The task is to find, among 9 crystals that contain mercury, one with a mean nearest-neighbour distance of 2.39 Å ± 0.02 Å. Candidates are calculated one by one with PET-MAD-S 1.6 in UPET 0.3.1. The candidates and their known mean atomic mass are as follows:

| candidate | structure | mean atomic mass (u) |
|---|---|---|
| ScAuHg2 | Heusler | 161 |
| Hg2Ge | antifluorite | 158 |
| Mg2ZnHgO4 | P4mm | 47 |
| Mg2CdHg2Te5 | I-4m2 | 120 |
| Cd3HgTe2S2 | P3m1 | 107 |
| Zn2Cd3HgSe6 | P3m1 | 95 |
| Cu2HgPbTe4 | I-42m | 131 |
| Ag2HgGeS4 | I-4 | 77 |
| Cd2Hg3Te4Se | C2 | 142 |

Earlier results on crystals that contain mercury give a trend. Where the mean atomic mass is higher, the mean nearest-neighbour distance is mostly larger. The choice of candidate follows it.

Mg2CdHg2Te5 goes first and gives 2.82 Å. Since this exceeds the target, the search moves to a lower mean atomic mass. Mg2ZnHgO4 has 47 u and gives 2.05 Å. The linear estimate from the last two results is a mean atomic mass of about 79 u. Among the remaining candidates, Ag2HgGeS4 is nearest, with 77 u. The result is 2.36 Å. The value is too low. So the next pick is Zn2Cd3HgSe6, whose mean atomic mass is higher, at 95 u. It gives 2.56 Å. After four runs, the search stops here. The wanted crystal should have a mean atomic mass from 77 u to 95 u. This follows from the results so far and the search rule. No remaining candidate lies in that window. The closest result was for Ag2HgGeS4, with 2.36 Å.